Finding the pressure that sets the lattice parameter c of NaMo2O4 (I4_1/amd)

We look for the pressure at which NaMo2O4 (I4_1/amd) has a lattice parameter c of 6.8320 Å. A deviation of up to 0.0200 Å is accepted. Each run is a PBE calculation with CP2K 2026.2. Runs can be done at 0, 3, 6 and 9 GPa and nowhere else. Any answer has to come from one of these settings.

Starting point: 6 GPa. This gives 6.9346 Å.

So far the result is too high. From physics, pressure usually shortens the lattice parameters. The next setting is chosen on the side this points to. 9 GPa gives 6.8356 Å.

The result falls within the tolerance. The search is done, with two runs in total.